Which of the 12 point defects in crystals that contain copper reaches a change in volume per atom of -3.6 %, within 0.2 %? We answer this by calculating candidates one at a time with r2SCAN+rVV10 in the unnamed code.

We start from the distance to the site's neighbours of each candidate, which earlier calculations provide:

```
candidate    crystal structure                      defect  mean distance to neighbours (Å)
CuAgHgSnS4                 I-4  Mn-doped, cell of 64 atoms                            2.391
Cu2ZnSnS4                I-42m  Pb-doped, cell of 40 atoms                            2.774
CuRh2Si                Heusler  Ni-doped, cell of 32 atoms                            2.501
Al8CoCuRu2              P4/mmm  Pd-doped, cell of 48 atoms                            2.544
Cu2ZnSnSe4               I-42m   O-doped, cell of 32 atoms                            2.070
NiCuPd4Sn2                Pmmm  Ag-doped, cell of 32 atoms                            2.793
AlCuO2                P6_3/mmc  Fe-doped, cell of 32 atoms                            1.869
CuAgHgSnTe4                I-4  Mg-doped, cell of 40 atoms                            2.779
ZnCu2GeTe4                 I-4  Al-doped, cell of 40 atoms                            2.638
CoCuSn4                 P4/mmm  Ni-doped, cell of 24 atoms                            2.681
Zn2AlCuS4                I-42m  Pb-doped, cell of 40 atoms                            2.652
In4CuAg3Te8                P-4  As-doped, cell of 32 atoms                            2.524
```

We let earlier results guide the search. For point defects in crystals that contain copper, those with a larger distance to the site's neighbours have mostly shown a larger change in volume per atom. For the first candidate, Ag-doped NiCuPd4Sn2, the result is 1.7 %. That is too high, so the next candidate should have a smaller distance to the site's neighbours. We chose O-doped Cu2ZnSnSe4, whose distance to the site's neighbours is 2.070 Å, and it gives -3.5 %. This crystal meets the target within the tolerance, so no further candidates were needed after two runs.